Setting the volume per atom of TiNbGe2 (Cmmm) by variation of biaxial strain in the (001) plane

For TiNbGe2 (Cmmm), the biaxial strain in the (001) plane is varied until the volume per atom comes to 16.229 Å³ within 0.010 Å³. Method: r2SCAN, program: VASP 6.6.1. The available settings are limited to -1.5, -1, -0.5 and 0 %.

The search begins at 0 %, which gives 16.404 Å³.
Result so far: too high. It is known that stretching a crystal usually gives it more volume. Accordingly, -0.5 % was run next and gave 16.317 Å³.
A straight line through the last two runs reaches the target at about -1.01 %. The nearest available setting, -1 %, gives 16.230 Å³.
This falls within the tolerance, so no further settings were tried.